## The pressure at which Y3ZnTlP4 (P-43m) reaches a target lattice parameter a

The lattice parameter a of Y3ZnTlP4 (P-43m) is to be brought to 6.3308 Å, within 0.0070 Å, by adjusting the pressure. Each setting is calculated with PBE using GPAW. Calculations are available only at the following settings: 0, 1, 2 and 3 GPa.

The first run, at 2 GPa, gives 6.3793 Å. As the result to date is too high, and because pressure usually shortens the lattice parameters, the search moves to 3 GPa. This gives 6.3349 Å. As this falls within the tolerance, the search is complete.